## The formation energy of crystals of four elements: finding a match to a target

With r2SCAN in the unnamed plane-wave code, the formation energy of 10 crystals of four elements is calculated in turn to find one within 0.0300 eV/atom of -0.2841 eV/atom.

The table lists the known mean atomic mass of every candidate.

\begin{tabular}{lrr}
\hline
candidate & structure & mean atomic mass (u) \\
\hline
In2CuAsSe2 & I-4m2 & 87.67 \\
Hf2Ti2NbC5 & Imm2 & 60.57 \\
MgAlPO5 & P2\_1/c & 20.28 \\
CoNiSiGe & P2\_1/m & 54.59 \\
Ni2CuPdSn4 & P2/m & 95.27 \\
Pb4TeSe2S & P3m1 & 143.30 \\
Ge2SnPbSe4 & P4/mmm & 98.38 \\
SrLaPd4Ge4 & P4/mmm & 94.27 \\
TaNb4C2N3 & P-6m2 & 61.86 \\
AlGa2InAs4 & R3m & 72.62 \\
\hline
\end{tabular}

In earlier results for crystals of four elements, mean atomic mass and formation energy mostly rise together, a higher mean atomic mass coming with a higher formation energy. The next candidate is chosen accordingly.

The first candidate is TaNb4C2N3, with a formation energy of -0.9271 eV/atom. Too low. Moving to a higher mean atomic mass, the next candidate is In2CuAsSe2 (87.67 u), which yields -0.4924 eV/atom. A straight line through the last two results puts the target at a mean atomic mass of about 100.04 u. Of the crystals left, Ge2SnPbSe4 comes nearest (98.38 u), and it gives -0.2766 eV/atom. After three runs, Ge2SnPbSe4 reaches the target with -0.2766 eV/atom.